### The biaxial strain in the (0001) plane at which BN (P6_3/mmc) attains a prescribed minimum direct gap

Calculations with LDA in Elk are used to find the biaxial strain in the (0001) plane at which the minimum direct gap of BN (P6_3/mmc) matches 3.628 eV, with a tolerance of 0.020 eV. The calculations were performed on crystal structures that had first been relaxed with rVV10. Runs were possible at -2.4, -1.2, 0, +1.2 and +2.4 % only, and the discussion below is confined to these settings.

At 0 %, the initial calculation yields a value of 3.441 eV.

As the value falls short of the target and the direction of change is not yet known, a second run is carried out at -1.2 %. It gives 3.533 eV.

A linear estimate based on the last two runs places the target near -2.4 %. The closest setting that can be used is -2.4 %, and there the result is 3.625 eV.

This lies within the tolerance, and the search therefore ends after three runs.